Screening point defects in crystals that contain boron by defect formation energy

The task is to identify which of 13 point defects in crystals that contain boron has a defect formation energy within 0.200 eV of 2.472 eV, calculating the defect formation energy with SevenNet-l3i5 in SevenNet 0.13.0 for one candidate at a time.

Values of outward shift of the neighbours from earlier calculations are available for all candidates and are shown in the following table.

```
candidate  crystal structure                                                          defect  mean outward shift of neighbours (Å)
AlB3P4                 P-4m2                       P vacancy (next to 2 B), cell of 31 atoms                                   0.0
Ni2B                  I4/mcm                                    Ni vacancy, cell of 23 atoms                                   0.0
MgScB4                  Pmmm                       B vacancy (site 1 of 2), cell of 23 atoms                                   0.2
B4C                     R-3m               B vacancy (next to 5 B and 1 C), cell of 59 atoms                                   0.0
CeB6                   Pm-3m                                     B vacancy, cell of 27 atoms                                   0.0
EuB6                   Pm-3m                                    Eu vacancy, cell of 27 atoms                                   0.0
KBe2BO3F2                R32                                     F vacancy, cell of 35 atoms                                   0.5
TiTaB4                P6/mmm                                    Ti vacancy, cell of 23 atoms                                   0.0
Al3GaB2N6                 Cm                       B vacancy (site 2 of 2), cell of 35 atoms                                   0.3
YNi2B2C               I4/mmm                                     C vacancy, cell of 29 atoms                                   0.0
FeCo2NiB4               Amm2  B vacancy (next to 2 B, 3 Co, 2 Fe and 2 Ni), cell of 23 atoms                                   0.0
W2B                   I4/mcm                                     W vacancy, cell of 23 atoms                                   0.0
HfB2                  P6/mmm                                     B vacancy, cell of 23 atoms                                   0.1
```

Among point defects in crystals that contain boron, a larger outward shift of the neighbours has mostly gone with a higher defect formation energy in earlier results, and the search uses this as a guide.

We start with the Ni vacancy in Ni2B: 0.827 eV. Too low. Next is the B vacancy in HfB2, whose outward shift of the neighbours is larger at 0.1 Å. Result: 2.034 eV. To bring the value up, the B vacancy in MgScB4 is chosen for its larger outward shift of the neighbours of 0.2 Å. It yields 2.446 eV. This crystal fits the requirement within the tolerance, which completes the search after three runs.